## Finding the biaxial strain in the (11-20) plane that gives BaPt5 (P6/mmm) a chosen mean nearest-neighbour distance

We want to find the biaxial strain in the (11-20) plane at which BaPt5 (P6/mmm) has a mean nearest-neighbour distance of 2.7683 Å, give or take 0.0010 Å. To get there we run PET-MAD-S 1.6 calculations in UPET 0.3.1. The settings we can run are -0.5, 0, +0.5 and +1 %, and those are the only ones available to us.

At 0 %, our first calculation comes out at 2.7791 Å.

The result is too high. It helps to recall that stretching a crystal usually moves its atoms apart. Following that, we try -0.5 %, which gives 2.7677 Å.

This is close enough to 2.7683 Å, and we can stop after two runs.